We want to find the biaxial strain in the (10-10) plane at which Al3In2P5 (R3m) has an in-plane stress of 2.2 GPa, to within 0.2 GPa. The calculations use SevenNet-l3i5+D3(BJ) in SevenNet. Only the settings -1.5, -0.75, +0.75 and +1.5 % can actually be computed here.

At +0.75 %, the first result is 1.0 GPa.

So far the result is too low. We know that more stretching needs more tensile stress. That points us to +1.5 %, and this run gives 2.1 GPa. That is within the tolerance, so the search ends here after two runs.